On the strain along [0001] under uniaxial stress required for a given volume per atom of CoSnO3 (R-3)

The aim was a volume per atom of 11.310 Å³ for CoSnO3 (R-3), to within 0.009 Å³, by adjusting the strain along [0001] under uniaxial stress. The calculations used r2SCAN in VASP. The available settings are limited to -3, -2, -1 and 0 %, so the answer has to be taken from among these.

At 0 %, the calculation gives 11.374 Å³. At this point the result is too high. It is known that stretching a crystal usually gives it more volume, so the search moves to -2 %. This gives 11.254 Å³.

A straight line through the last two runs reaches the target at about -1.1 %. The nearest available setting is -1 %, which gave 11.314 Å³. This agrees with 11.310 Å³ within the tolerance, so no further runs are needed.